Our question is this: which share of Te replaced by Se brings the maximum zone-centre vibration frequency of MgTe (zinc blende) to 296.68 cm⁻¹, to within 2.00 cm⁻¹? To find out, we run calculations with PBE in VASP. For this question, the runs are limited to 0, 25, 50, 75 and 100 %. Other settings cannot be computed here.

The first run, at 75 %, gives 307.18 cm⁻¹.

The result is too high, but a single run does not show which way to move. A second run at 25 % gives 282.47 cm⁻¹.

If we draw a straight line through the last two results, it hits the target at about 54 %. We run the nearest available setting, 50 %, and get 295.54 cm⁻¹.

We have hit the target of 296.68 cm⁻¹ closely enough, so no more runs are needed. In total the search took three runs.

The runs described so far are gathered in the table below, from first to last.

| share replaced (%) | max. vibration at Γ (cm⁻¹) |
|---|---|
| 75 | 307.18 |
| 25 | 282.47 |
| 50 | 295.54 |